The question here was which of the 9 crystals of space group Pmn2_1 reaches a density of 6.3 g/cm³ to within 0.1 g/cm³. I used PET-OMat-S in UPET 0.3.1 and calculated the candidates one after the other.

Before calculating anything, I listed the known mean atomic mass of every candidate.

```
candidate  mean atomic mass (u)
HfTiB2                       62
CoCuGe2                      67
HfVO4                        49
CoPtSi2                      78
CoAuGe2                     100
Pd2SiGe                      78
Li2MgSiS4                    24
CoAgGe2                      78
GeSnO4                       43
```

Since earlier results for crystals of space group Pmn2_1 show that a higher mean atomic mass mostly means a higher density, I used the mean atomic mass to decide where to look next. The first candidate I calculated was CoPtSi2, and its density came out as 9.5 g/cm³. To bring the result down, I went to HfVO4, which has a lower mean atomic mass (49 u). Its result was 6.3 g/cm³. That meets the target of 6.3 g/cm³ within the tolerance, so this is the crystal I wanted, found after two runs.